**Finding the biaxial strain in the (0001) plane that gives WMo2 (CdI2 type) the wanted density**

The aim here is to find the biaxial strain in the (0001) plane at which WMo2 (CdI2 type) has a density of 13.31 g/cm³, within 0.01 g/cm³. The calculations use SCAN in VASP 6.6.1. Keep in mind that results exist only at -1, -0.5, 0, +0.5 and +1 %.

Starting at 0 %, we get 13.38 g/cm³. The value so far is too high. Since stretching a crystal usually lowers its density, the next setting to try is +1 %, which gives 13.25 g/cm³. A linear estimate from the last two runs points to about +0.54 %. We use +0.5 %, the closest setting available, and get 13.31 g/cm³. That is within the tolerance, so the search stops here.

Here are all the runs described above, in the order they were made.

\begin{tabular}{lr}
\hline
strain (\%) & density (g/cm³) \\
\hline
0 & 13.38 \\
1 & 13.25 \\
0.5 & 13.31 \\
\hline
\end{tabular}